## Biaxial strain in the (0001) plane as a means of setting the mean nearest-neighbour distance of CdGeP2 (R3m)

The aim is to find the biaxial strain in the (0001) plane at which CdGeP2 (R3m) has a mean nearest-neighbour distance of 2.421 Å, to within 0.003 Å. Calculations were carried out with PET-OMat-S in UPET 0.3.1. The available settings are limited to -3, -1.5, 0, +1.5 and +3 %.

The first run, at 0 %, gives 2.393 Å. The result up to this point is too low. Given that stretching a crystal usually moves its atoms apart, the setting +3 % is taken next, and it gives 2.421 Å. This agrees with the target of 2.421 Å within the tolerance, and the search ends after two runs.